The question is at which shear strain between [001] and [100] the band gap of Ga3AlAs4 (Pm) reaches 0.625 eV, within 0.005 eV. Calculations with SCAN in GPAW 26.7.0 are used to answer it. Prior to these calculations, all structures had been relaxed using PBE. The accessible settings are limited to 0, +1.5, +3 and +4.5 %, and the answer is therefore confined to these values.

Starting at +4.5 %, the calculation yielded 0.583 eV. Since the first run already sat at the end of the range and fell short of the target, the only settings left to test are on the opposite side. Setting +1.5 % was taken next and gave 0.655 eV. A linear estimate from the last two results places the target near +2.8 %. The run at +3 %, the closest setting available, gave 0.622 eV. This result falls within the accepted tolerance around the target of 0.625 eV. No further setting was tested.